## Search over biaxial strain in the (001) plane for a target density in TiSi (rock salt)

The target is a density of 3.92 g/cm³ for TiSi (rock salt), within 0.01 g/cm³. To find the biaxial strain in the (001) plane that gives it, runs with r2SCAN in the unnamed plane-wave code were made. For this search, the permitted settings are -1.5, -1, -0.5 and 0 % and no others.

With the first setting, 0 %, the value is 3.83 g/cm³. Because stretching a crystal usually lowers its density, a value that is too low calls for a move toward -0.5 %. The run there gives 3.86 g/cm³. Drawing a straight line through the last two results puts the target near -1.50 %, so the next run is at -1.5 %. It gives 3.92 g/cm³. That is close enough to 3.92 g/cm³, so the search stops after three runs.